## Tuning the volume per atom of CrPtO2 (C2/m) through the strain along [001] under uniaxial stress

To find the strain along [001] under uniaxial stress at which CrPtO2 (C2/m) attains a volume per atom of 11.688 Å³, within 0.008 Å³, we performed a series of SevenNet-l3i5 calculations with SevenNet 0.13.0. Since runs are possible only at -3, -1.5, +1.5 and +3 %, the answer is restricted to these values.

We began at +3 %, where the calculation yields 11.802 Å³. It is known that stretching a crystal usually gives it more volume. As the current result was too high, this pointed to +1.5 % as the next setting, and the run there gave 11.768 Å³. From a linear estimate through the previous two runs, the target should lie at about -2.0 %. The closest setting that can be used is -1.5 %, and it gives 11.693 Å³. The result is thus within the tolerance, and the search concluded after three runs in total.